Finding the pressure at which TaNbCN (Cm) reaches a target lattice parameter b

The question: at which pressure does the lattice parameter b of TaNbCN (Cm) reach 2.984 Å, within 0.001 Å? We answer it with PBE calculations in SIESTA. The available settings are 0, 1.5, 3, 4.5 and 6 GPa. No other values can be run.

The search begins at 0 GPa, where the value is 3.006 Å. The value so far is too high. Since pressure usually shortens the lattice parameters, the next setting is 1.5 GPa. It gives 3.001 Å. The last two runs define a straight line. It meets the target at roughly 6.6 GPa. At 6 GPa, the nearest setting, we get 2.985 Å. The tolerance is met, and no further run is needed.